## Finding the pressure at which Cs3LuBr3Cl3 (R3m) has the desired minimum direct gap

At what pressure does the minimum direct gap of Cs3LuBr3Cl3 (R3m) reach 4.351 eV, within 0.007 eV? This is determined by calculations with PBEsol in VASP. Runs can be carried out at the following settings only: 0, 0.5, 1 and 1.5 GPa.

The first run, at 0.5 GPa, gives 4.411 eV.

Since the result lies above the target and the direction is not yet known, a second run is made at 1 GPa, giving 4.436 eV.

The last step led away from the target. Turning to the other side, the run at 0 GPa gives 4.348 eV.

This agrees with the target of 4.351 eV within the tolerance. The search stops.

By interpolation between the runs, the exact value of 4.351 eV corresponds to about 0.024 GPa.